Among 10 crystals of four elements, the target is a formation energy of −0.79 eV/atom to within 0.10 eV/atom. Calculations use PBEsol in the unnamed plane-wave code and treat one candidate at a time. For each candidate, the volume per atom is known from earlier calculations:

| candidate | volume per atom (Å³) |
|---|---|
| BeSnPb2Te4 (P2/m) | 28.9 |
| MgCdTeS (Cm) | 28.1 |
| Ba2GaOsO6 (Fm-3m) | 12.6 |
| Ti2Pt2SiGe (R3m) | 16.9 |
| V2GeO4F2 (Pnma) | 11.2 |
| GaIn2Sb2As (Imm2) | 30.3 |
| Mg2HfSiO6 (R3) | 10.0 |
| HfTiPC (P4/mmm) | 14.0 |
| Sn2Pb4Te3Se3 (Cm) | 30.2 |
| LaAl2GaO6 (R3) | 10.4 |

Earlier results show a trend for crystals of four elements. Those whose volume per atom is larger mostly have a higher formation energy, and this guides the selection.

We start with Sn2Pb4Te3Se3: −0.41 eV/atom.

To bring the value down, MgCdTeS is chosen for its smaller volume per atom of 28.1 Å³. It yields −0.81 eV/atom.

This crystal fits the requirement within the tolerance, which completes the search after two runs.